The aim is the biaxial strain in the (001) plane that brings the density of CaSiO3 (cubic perovskite) to 4.322 g/cm³ within 0.005 g/cm³. The calculations use r2SCANh in VASP 6.6.1. Calculations are available only at -2.25, -1.5, -0.75 and 0 %.

A first run at −0.75 % returns 4.288 g/cm³. The value so far is too low. Since stretching a crystal usually lowers its density, the next run used −2.25 %, which gave 4.359 g/cm³.

A straight line through the last two runs reaches the target at about −1.47 %. The nearest available setting, −1.5 %, gives 4.324 g/cm³. The result meets the target of 4.322 g/cm³ within the tolerance, ending the search after three runs.